Which of the crystals that contain tantalum has the minimum direct gap we want?

The search here runs through 10 crystals that contain tantalum, looking for a minimum direct gap of 6.51 eV within 0.20 eV. Each candidate is calculated in turn with GLLB-SC, using GPAW 26.7.0. These values rest on structures that had already been relaxed with a different method, PBEsol. Already on hand for all candidates is the mean atomic mass, given below.

```
candidate           mean atomic mass (u)
NaTaO3 (Pnma)                         50
RbLiTa2O6 (R32)                       55
TaCu3Te4 (P-43m)                     110
TaInN2O (C2/m)                        68
TaPb2BiO6 (Amm2)                      90
TaAlO4 (P2/c)                         45
TaNO (C2/m)                           70
Ba2TaBiS6 (Fm-3m)                     86
Ta2ZnO6 (C2)                          58
Sr2TaAlO6 (P4/mmm)                    48
```

Previous results offer a hint for crystals that contain tantalum: where the mean atomic mass is higher, the minimum direct gap is mostly smaller.

The first candidate is Ba2TaBiS6, and its minimum direct gap comes out as 2.18 eV.

Below the target, then. Next in line is TaAlO4, chosen for its lower mean atomic mass of 45 u, and it gives 6.43 eV.

This is the crystal the search was looking for, found after two runs.